# Protocol: setting the volume per atom of LaNbO4 (C2/c) through the pressure

We look for the pressure that brings the volume per atom of LaNbO4 (C2/c) to 13.4 Å³ within 0.1 Å³, calculating with PET-OMAD-S in UPET. Calculations are available only at the following settings: 0, 4, 8 and 12 GPa.

We begin at 0 GPa, which yields 14.0 Å³.

Because pressure lowers the volume per atom, a result that is too high tells us which side to search next. The protocol takes 8 GPa and obtains 13.0 Å³.

A straight line through the last two runs reaches the target at about 4.8 GPa. The nearest available setting is 4 GPa, which gives 13.5 Å³.

With this the target of 13.4 Å³ is met within the tolerance, and the search is complete.